### Finding the thickness of a hydrogen-capped film with (10-10) faces at which SiC (wurtzite) reaches a target minimum direct gap

In this section I look for the thickness of a hydrogen-capped film with (10-10) faces that brings the minimum direct gap of SiC (wurtzite) to 4.582 eV, within 0.030 eV, with calculations done in GPAW at the HSE06@PBE level. For the structures, I used geometries that had been relaxed earlier with PBEsol. Only the settings 5.3, 8, 10.7 and 13.3 Å were available for the runs.

Starting at 8 Å, the calculation returns 4.220 eV. As the value so far is too low and one run gives no direction, a second calculation at 13.3 Å was carried out, with the result 3.969 eV. Since the last change moved the value away from the target, I went to the other side instead, to 5.3 Å, where the result is 4.577 eV. That is within the tolerance, so this run concluded the search.